Which of 11 crystals that contain sulfur has a band gap of 1.262 eV, within 0.100 eV? To answer this, we calculate the band gap with SCAN in GPAW, one candidate at a time. Before these calculations, the structures had been relaxed with another method, r2SCAN. The table below gives the known mean atomic mass of each candidate.

| candidate | structure | mean atomic mass (u) |
|---|---|---|
| AlAuSeS | Cc | 83.75 |
| ZnBeS2 | P-4m2 | 34.63 |
| MgS2 | R-3m | 29.48 |
| Zn3HgS4 | P3m1 | 65.62 |
| Mg2AlCuS4 | I-42m | 33.42 |
| CdPbSeS | P3m1 | 107.66 |
| Rb2Li2SeS | Pmm2 | 49.31 |
| CsAlS2 | C2/c | 56.00 |
| ZnBeTeS | Cm | 58.51 |
| GaInAu2S4 | I-42m | 88.34 |
| Mg3ZnSeS3 | Pm | 39.18 |

Earlier results for crystals that contain sulfur show that those with a higher mean atomic mass mostly have a smaller band gap, and this guides the choice of candidates.

The search starts with Mg2AlCuS4, which gives 2.589 eV. Too high. ZnBeTeS, with a higher mean atomic mass of 58.51 u, comes next. It yields 2.052 eV. A straight line through the last two results puts the target at a mean atomic mass of about 95.42 u. Of the remaining candidates, GaInAu2S4 comes nearest, with 88.34 u, and gives 0.000 eV. A linear estimate from the two most recent results suggests a mean atomic mass of roughly 69.99 u. The closest candidate left is Zn3HgS4, at 65.62 u, which yields 1.218 eV. Since the result lies within the tolerance of the target, this is the crystal we were searching for.